# Finding the pressure at which Cu6RhIr (P-6m2) reaches a target density

We want a density of 12.19 g/cm³ for Cu6RhIr (P-6m2), within 0.03 g/cm³. The setting to change is the pressure. All runs are PBEsol calculations in GPAW. Only a fixed set of settings can be used. These are 0, 4, 8 and 12 GPa.

The first setting is 0 GPa. It gives 11.54 g/cm³. So far the result is too low. Because pressure raises the density, the next setting is 4 GPa. It gives 11.77 g/cm³. We draw a straight line through the last two results. It meets the target near 11.3 GPa. We run at 12 GPa, the closest setting, and get 12.17 g/cm³. This is close enough to 12.19 g/cm³. The search ends after three runs.

The runs are summed up in the table that follows. They appear in the order in which they were made.

\begin{tabular}{lr}
\hline
pressure (GPa) & density (g/cm³) \\
\hline
0 & 11.54 \\
4 & 11.77 \\
12 & 12.17 \\
\hline
\end{tabular}